Which of the crystals that contain cadmium has the effective electron mass we want

To find, among 13 crystals that contain cadmium, the one with an effective electron mass of 0.43 mₑ, within 0.01 mₑ, I calculated the candidates one by one using PBEsol in GPAW. The table below lists the band gap of each candidate, taken from earlier calculations.

```
candidate     structure  band gap (eV)
Cd2SeS            P-4m2            0.7
Cd4TeSeS2         I-42m            0.6
K2CdPbCl6        P4/mmm            0.8
Ta2CdO6        P4_2/mnm            2.7
ScCd2CuS4         I-42m            1.4
MgCd4HgSe6           Cm            0.5
Mg3CdO4              Cm            1.3
ZnCd2Te2Se         Imm2            0.6
MgCdTe2             R3m            1.3
BeCdSi2As4          I-4            1.0
Mg2Cd2Te2SeS       Pmm2            1.1
MgZn4CdO6          P3m1            0.3
Ta2Cd2O7          Fd-3m            2.0
```

Earlier results for crystals that contain cadmium show that those with a larger band gap mostly have a larger effective electron mass, and I used this to guide the choice.

For MgCdTe2, the first one I calculated, the result was 0.11 mₑ. This was too low, which called for a larger band gap. I chose Ta2Cd2O7 at 2.0 eV, and the result was 0.31 mₑ. The value fell short, so I went on to Ta2CdO6, whose band gap of 2.7 eV is larger. It came out at 1.33 mₑ. We have now finished three runs without finding a suitable crystal. Taken together, the search rule and the results suggest a band gap somewhere between 2.0 eV and 2.7 eV, with 0.43 mₑ as the value we were after, but there is no candidate left to try in that range. For reference, the closest value came from Ta2Cd2O7, which gave 0.31 mₑ.